The question addressed here is what pressure gives LiBr (wurtzite) a lattice parameter a of 4.0124 Å, allowing a deviation of 0.0090 Å. It is answered by calculations with optB88-vdW in SIESTA 5.4.2. Calculations are available only at 0, 1.5, 3 and 4.5 GPa.

The first run, at 0 GPa, gives 4.1995 Å.

So far the value is too high. It is known that pressure usually shortens the lattice parameters. The search therefore continues with 1.5 GPa, and the result is 4.1110 Å.

From a linear estimate based on the last two runs, about 3.2 GPa is expected to give the target. The calculation is therefore run at 3 GPa and returns 4.0469 Å.

A linear estimate from the last two results places the target near 3.8 GPa, so the next run is made at 4.5 GPa, yielding 4.0155 Å.

This agrees with the target of 4.0124 Å within the tolerance, and the search ends after four runs.

All of the runs discussed so far are collected in the table below, in chronological order.

| pressure (GPa) | a (Å) |
|---|---|
| 0 | 4.1995 |
| 1.5 | 4.1110 |
| 3 | 4.0469 |
| 4.5 | 4.0155 |